Tuning the minimum optical phonon frequency of SiS2 (P3_221) through the pressure

This search looks for the pressure that gives SiS2 (P3_221) a minimum optical phonon frequency of 78.6 cm⁻¹, within 0.8 cm⁻¹. Each run is a calculation with r2SCAN+D3(BJ)-ATM in the unnamed plane-wave code. Runs were possible at a fixed set of values, namely 0, 1.5, 3 and 4.5 GPa.

At 0 GPa, the first calculation yields 67.4 cm⁻¹.

The first result, from an end of the range, was too low. All remaining settings lie on one side of it. The next choice is 1.5 GPa. That run returns 73.2 cm⁻¹.

A linear estimate from the last two runs puts the target near 2.9 GPa. We run at 3 GPa, the nearest setting. The result is 79.0 cm⁻¹.

The value falls within the tolerance. With three runs, the search is complete.